The task was to set the pressure so that CoAg (R-3m) had a maximum atomic spin moment of 1.732 μB, within 0.005 μB. Calculations with PBE in VASP 6.6.1 answered it. The answer had to come from runs at 0, 3, 6, 9 and 12 GPa. Those were the only settings allowed.

The search began at 0 GPa, which gave 1.825 μB. The first run had used the setting at one end of the range. Its result was too high. Only settings on one side were left. The next was 6 GPa. It gave 1.776 μB.

From the last two runs, a straight line gave about 11.4 GPa. We took 12 GPa, the closest available. It gave 1.729 μB. This lay within the tolerance of the target, so we stopped.